For ScBO3 (R-3c), the band gap depends on pressure. Which value gives 4.89 eV, within 0.01 eV? r2SCAN calculations in VASP decide. Only a limited set of settings is available. It consists of 0, 1.5, 3 and 4.5 GPa.

We start at 0 GPa. The result is 4.81 eV. Because the first run sat at the end of the range and came out too low, only one side can be searched. 1.5 GPa is tried next. It yields 4.85 eV. By a straight line through the last two points, the target lies at about 3.0 GPa. The run at 3 GPa, the nearest setting, gives 4.89 eV. That is close enough to 4.89 eV. The search stops after three runs.